Problem: at which strain along [001] under uniaxial stress does the mean nearest-neighbour distance of Ta3Nb5N8 (Imm2) reach 2.189 Å, to within 0.001 Å? We answer this with PBE calculations in VASP. Keep in mind that calculations are available only at -2.4, -1.2, 0, +1.2 and +2.4 %, so the answer has to be one of these settings.

We start at 0 % and obtain 2.206 Å.

So far the result is too high. Recall that stretching a crystal usually moves its atoms apart. Following that, we try −1.2 % next and obtain 2.198 Å.

Fitting a straight line to the last two results suggests −2.5 %. Rounding to the nearest available setting, we run −2.4 % and get 2.189 Å.

That is close enough to the target of 2.189 Å, and the search ends after three runs.